The task is to identify which of 10 crystals that contain tin reaches a band gap of 0.29 eV within 0.04 eV. Calculations with PBEsol in FLEUR treat one candidate at a time. The geometries had been optimized with PBE prior to the calculations reported here. The table below lists each candidate together with its mean atomic mass, which is known beforehand.

<table>
<tr><th>candidate</th><th>mean atomic mass (u)</th></tr>
<tr><td>Li7Sn2 (Cmmm)</td><td>31.78</td></tr>
<tr><td>GeSnO3 (Amm2)</td><td>47.87</td></tr>
<tr><td>WSn2 (P6_222)</td><td>140.42</td></tr>
<tr><td>TiSnPb2O6 (R3m)</td><td>67.70</td></tr>
<tr><td>InCo3SnS2 (R-3m)</td><td>67.78</td></tr>
<tr><td>Ag5AuSn2 (Pmm2)</td><td>121.72</td></tr>
<tr><td>Ge2SnTe3 (Cm)</td><td>107.80</td></tr>
<tr><td>KLaSn2O6 (Fm-3m)</td><td>51.14</td></tr>
<tr><td>CuAuSn2 (R3)</td><td>124.48</td></tr>
<tr><td>LaSn3 (Cu3Au type)</td><td>123.76</td></tr>
</table>

For crystals that contain tin, earlier results indicate that the mean atomic mass and the band gap mostly move in opposite directions: a higher mean atomic mass tends to accompany a smaller value of band gap. The choice of candidates follows this.

The calculation for LaSn3, taken first, yields 0.00 eV. To raise the value, the next candidate is Ge2SnTe3, with a lower mean atomic mass of 107.80 u. Its result is 0.30 eV. This crystal matches the target 0.29 eV, so the search stops here after two runs.